For Mg5TeSe4 (I4/m), the question is which share of Se replaced by S gives a volume per atom of 20.2 Å³ within 0.1 Å³. It is answered with PET-OMAD-S calculations, run in UPET 0.3.1. Calculations can be run only at the settings 0, 25, 50, 75 and 100 %, so the answer has to be taken from among these values.

At 0 %, the first run yields 21.3 Å³. The search began at the edge of the available settings, where the result came out too high. This leaves one direction open, and the run with 25 % gives 20.8 Å³.

Drawing a straight line through the two latest points puts the target at roughly 55 %. At 50 %, the nearest available setting, the result is 20.2 Å³. This is close enough to the target to fall within the tolerance, and the search finishes with three runs.